Goal: among 10 tantalum-doped crystals that contain oxygen, a crystal with a change in volume per atom of 1.20 % (within 0.10 %). Each candidate was run singly with PBEsol in the unnamed plane-wave code.

The distance to the site's neighbours of each candidate was already known from earlier calculations:

```
candidate  crystal structure                      defect  mean distance to neighbours (Å)
Ba2ZrO4               I4/mmm  Ta-doped, cell of 35 atoms                           2.0140
SnO2                    Pa-3  Ta-doped, cell of 24 atoms                           2.0136
NbVO5                     Cm  Ta-doped, cell of 28 atoms                           1.9898
ThGeO4              I4_1/amd  Ta-doped, cell of 36 atoms                           2.2232
CaIrO3                  Cmcm  Ta-doped, cell of 30 atoms                           1.9953
Ba2TiRuO6              Fm-3m  Ta-doped, cell of 40 atoms                           1.9802
Ti2FeCuO6                 R3  Ta-doped, cell of 40 atoms                           1.9916
CaMoO4                I4_1/a  Ta-doped, cell of 48 atoms                           1.8674
ZrTi3O8                   Pm  Ta-doped, cell of 24 atoms                           1.9275
YVO4                  I4_1/a  Ta-doped, cell of 24 atoms                           1.8641
```

Guide for the choice: in earlier results for tantalum-doped crystals that contain oxygen, those with a larger distance to the site's neighbours mostly had a smaller change in volume per atom.

First candidate: Ta-doped Ti2FeCuO6. Its change in volume per atom came out as 1.54 %. The last result was above the target. Next was Ta-doped SnO2, chosen for its larger distance to the site's neighbours of 2.0136 Å, and it gave 1.21 %. The value fell within the tolerance, so the search ended with this crystal.